## Screening of crystals that contain strontium for a target elastic constant C12

Using VASP 6.6.1 and PBEsol, the elastic constant C12 of 15 crystals that contain strontium is calculated one candidate at a time until a value of 16 GPa within 4 GPa is found.

Earlier calculations give the formation energy of every candidate, as listed in the following table.

| candidate | formation energy (eV/atom) |
|---|---|
| SrTi2SnO6 (Fm-3m) | -2.8033 |
| SrGa2Cd2 (I4/mmm) | -0.3737 |
| SrCa2SbN (P4/mmm) | -1.1001 |
| SrAs2O6 (P-31m) | -1.8975 |
| Sr2HfTiO6 (P4mm) | -3.3711 |
| SrPbO3 (cubic perovskite) | -1.6960 |
| K4SrSe2I2 (P4/mmm) | -1.2960 |
| Sr2ZrSnO6 (Fm-3m) | -2.8632 |
| SrAlGeH (P3m1) | -0.5460 |
| SrMg2InGe (I4mm) | -0.4124 |
| SrFe2As2 (I4/mmm) | -0.5970 |
| Sr6SnO8 (Fm-3m) | -2.6599 |
| SrTaO3 (cubic perovskite) | -2.9847 |
| SrLiAs (P-6m2) | -0.9500 |
| Sr2TiMnO6 (Fm-3m) | -2.8571 |

A trend is known from earlier results for crystals that contain strontium: a higher formation energy mostly goes with a lower elastic constant C12. It is applied here to guide the choice.

The elastic constant C12 of Sr2TiMnO6, taken first, comes out as 110 GPa.

As the last value lies above the target, SrGa2Cd2, with a higher formation energy of -0.3737 eV/atom, follows. It yields 17 GPa.

The crystal sought is thereby found, and no further candidates are examined.